This section determines the share of As replaced by P required for AlAs (wurtzite) to reach a lattice parameter a of 4.05 Å within 0.01 Å. All runs were performed in UPET at the PET-OMat-S level. Only the settings 0, 25, 50, 75 and 100 % can be used for the runs.

The first run, at 25 %, gave 4.01 Å. As the result lies below the target and the trend is not yet known, a second point was calculated at 50 %, with the result 3.97 Å.

The change went the wrong way, so 0 % was calculated next, on the other side, giving 4.05 Å. This is within the tolerance of the target, and the search was ended after three runs.